The question is which of 8 crystals of space group R3 has a mean nearest-neighbour distance of 1.7676 Å, within 0.0300 Å. We calculate the mean nearest-neighbour distance one candidate at a time, with PBE in GPAW. The mean atomic mass is already known for each candidate, as listed below.

| candidate | mean atomic mass (u) |
|---|---|
| Cu3PO4F3 | 31.15 |
| Co3PO4F3 | 29.89 |
| TaNbAg2O6 | 58.56 |
| MgZnGe2O6 | 33.09 |
| AlIn6Sb7 | 112.02 |
| Nb3AlPtMo3 | 98.58 |
| HfZn2SnO6 | 52.40 |
| MnBiO3 | 62.38 |

Among crystals of space group R3, a higher mean atomic mass has mostly gone with a larger mean nearest-neighbour distance in earlier results. We use this to decide which candidate to try. We start with Nb3AlPtMo3, which gives 2.5959 Å. The result exceeds the target. Next comes Cu3PO4F3, with a lower mean atomic mass of 31.15 u, and it gives 1.7377 Å. This crystal satisfies the requirement, and we can stop after two runs.